Finding the pressure that gives Ta2O5 (I4/mmm) a chosen volume per atom

At which pressure does the volume per atom of Ta2O5 (I4/mmm) reach 18.012 Å³, within 0.040 Å³? Calculations with PBEsol in ABINIT answer this. Runs can be made at 0, 2.5, 5 and 7.5 GPa only.

The first run, at 0 GPa, gives 18.883 Å³. The result so far was too high. Since pressure lowers the volume per atom, the next run used 5 GPa. It gave 18.287 Å³. The last two runs define a straight line. It meets the target at about 7.3 GPa. The next run is at 7.5 GPa, the nearest setting. The result is 18.008 Å³. With 18.008 Å³ at 7.5 GPa, the target is met. The search used three runs.